**Determination of the share of Si replaced by P at which Si7Ge (Pm) attains a specified lattice parameter a**

This entry determines, by calculations with r2SCAN in VASP, the share of Si replaced by P that brings the lattice parameter a of Si7Ge (Pm) to 6.206 Å within 0.008 Å. Calculations are available at the following settings only: 0, 3.57, 7.14 and 14.29 %.

The search begins at 7.14 %, which gives 6.282 Å.

Since the result is too high and its trend with the setting is not yet known, a further run follows at 14.29 %, with 6.208 Å. The result meets the target within the tolerance, and the search stops here, after two runs.